# Setting the lattice parameter a of Ag2PdO2 (Immm) through adjustment of the share of O replaced by N

Using VASP with r2SCAN, a series of runs is made to locate the share of O replaced by N at which the lattice parameter a of Ag2PdO2 (Immm) matches 3.0156 Å to within 0.0008 Å. Calculations can be run only at the following settings: 0, 7.14, 12.5 and 25 %.

Run one is made at 12.5 % and gives 3.0200 Å. Too high so far. A second run, needed to establish the direction, is made at 0 % and returns 3.0139 Å.

The runs at 0 % and 12.5 % now bracket the target. A run at the intermediate setting 7.14 % gives 3.0178 Å. The target of 3.0156 Å falls between the results for 0 % and 7.14 %, two neighbouring settings, and outside the tolerance of both. The search therefore closes with no setting found. The nearest result is 3.0139 Å, from 0 %, and a straight-line estimate places the target at about 3.1 %.